For HfC (rock salt), we seek the thickness of a film with (001) faces at which the mean nearest-neighbour distance equals 2.286 Å within 0.002 Å, using PBE calculations in GPAW 26.7.0. For reference, the available settings are 4.7, 7, 9.3 and 11.6 Å, and no others.

We begin at 9.3 Å, which gives 2.280 Å.

This is too low. One run does not show which way to go, so a second run is made at 11.6 Å. It gives 2.285 Å. This falls within the tolerance, so the search is complete.